The goal is to find the biaxial strain in its plane at which the mean nearest-neighbour distance for ReMoS4 (single layer) comes to 2.398 Å, within 0.001 Å. I ran SevenNet-0 calculations in SevenNet at several settings. Keep in mind that runs are only possible at 0, +0.8, +1.6 and +2.4 %, so the answer has to be one of those settings.

The first setting tried is 0 %, which gives 2.391 Å. The value so far is too low. Since stretching a crystal usually moves its atoms apart, the next setting to try is +0.8 %, which gave 2.394 Å.

From the last two runs, a linear estimate gives about +1.87 %. The next run is at +1.6 %, the closest setting available, and it gives 2.398 Å. That sits within the tolerance of the target, so no further runs are needed. Total: three runs.